**Single layers that contain carbon screened for a given density of states near the Fermi level**

Among 9 single layers that contain carbon, we looked for a crystal with a density of states near the Fermi level of 0.10 states/eV per atom, within 0.01 states/eV per atom. Each candidate was calculated separately with PBEsol in GPAW.

The mean nearest-neighbour distance of each candidate was already known from earlier calculations and is listed below.

```
candidate	mean nearest-neighbour distance (Å)
BaSiCS	2.0933
WSeC	2.0139
GePbTeC	2.2557
AgC12	1.5634
AuC12	1.5661
Nb2CO2	2.0990
YCI	2.2384
LiC12	1.5010
InC12	1.5780
```

We used a trend seen in earlier results for single layers that contain carbon: a larger mean nearest-neighbour distance mostly went with a higher density of states near the Fermi level.

1. The first candidate was BaSiCS, whose density of states near the Fermi level came out at 0.21 states/eV per atom.
2. With the result too high, we chose AuC12, whose mean nearest-neighbour distance of 1.5661 Å was smaller. Its calculation gave 0.10 states/eV per atom.

That result matched 0.10 states/eV per atom within the tolerance, so the search stopped after two runs.